### Determination of the strain along [001] under uniaxial stress at which Mg2C (antifluorite) attains a given mean nearest-neighbour distance

The mean nearest-neighbour distance of Mg2C (antifluorite) is to be brought to 2.311 Å, with a tolerance of 0.001 Å, by varying the strain along [001] under uniaxial stress. All values are obtained from LDA calculations in GPAW 26.7.0. Calculations can be carried out at the following settings only: -3.6, -2.4, -1.2 and 0 %.

The search is begun at 0 %, where 2.320 Å is found. It is known that stretching a crystal usually moves its atoms apart. With the current value too high, the setting is therefore moved to −2.4 %, and 2.302 Å is obtained. The linear estimate from the last two runs is about −1.2 %. Since −1.2 % is the nearest available setting, it is chosen, and it gives 2.311 Å. This value is accepted, as it lies within the tolerance of the target.